At which biaxial strain in the (001) plane does the in-plane stress of FeCoNi2 (Pmma) equal -4.977 GPa, within 0.500 GPa? The question is answered by EAM calculations in LAMMPS. Runs are restricted to the settings -1.6, -0.8, +0.8 and +1.6 %.

Starting at +1.6 %, the calculation gives 4.629 GPa. At this stage the result was too high. It is known that more stretching needs more tensile stress. Accordingly, the search moved to +0.8 %, where the calculated value was 2.389 GPa. A linear estimate from the last two runs places the target near -1.83 %. The closest available setting is -1.6 %, which gives -5.088 GPa. This satisfies the tolerance. In total the search comprised three runs.